### Screening crystals of three elements by formation energy

SevenNet-l3i5 calculations in SevenNet, one candidate at a time, are used to find which of 10 crystals of three elements has a formation energy of −3.389 eV/atom to within 0.100 eV/atom.

The candidates and their mean nearest-neighbour distances, as found in earlier calculations, are as follows.

```
candidate	structure	mean nearest-neighbour distance (Å)
La4Ti3O12	R-3	2.033
MnAg2N2	P-3m1	2.202
Hf3TiO8	Amm2	2.002
MgZnO2	R-3m	2.137
Zr2NbO6	Immm	2.199
Al3CoCu2	Fmm2	2.430
LiAlTe2	R-3m	2.873
Ga2Ni3Sn2	Cm	2.500
NiPtSi2	Pmn2_1	2.353
RbLiSe	half-Heusler	3.191
```

The choice of candidates follows a trend seen earlier for crystals of three elements. Those with a larger mean nearest-neighbour distance mostly have a higher formation energy.

Run 1, Al3CoCu2: −0.180 eV/atom.

Above target. Next is Hf3TiO8, with a smaller mean nearest-neighbour distance of 2.002 Å: −3.329 eV/atom.

This crystal meets the target within the tolerance. The search stops here.